**The biaxial strain in the (0001) plane at which Ru3SiGe4 (P3m1) attains a chosen density**

We ask at which biaxial strain in the (0001) plane the density of Ru3SiGe4 (P3m1) reaches 7.43 g/cm³, within 0.01 g/cm³, and answer this with r2SCAN calculations in VASP 6.6.1. Runs are available at -2.25, -1.5, -0.75 and 0 % and at no other settings.

At 0 %, the starting point, the result is 7.30 g/cm³. The value so far is too low. Since stretching a crystal usually lowers its density, the next run moved to −0.75 %, which gave 7.36 g/cm³.

The linear estimate based on the last two runs is about −1.62 %. Running at −1.5 %, the nearest setting on offer, gives 7.42 g/cm³. This is within the tolerance of the target value, so the search ends here after three runs.

All of the runs described above are summarised in the following table, in chronological order.

\begin{tabular}{lr}
\hline
strain (\%) & density (g/cm³) \\
\hline
0 & 7.30 \\
-0.75 & 7.36 \\
-1.5 & 7.42 \\
\hline
\end{tabular}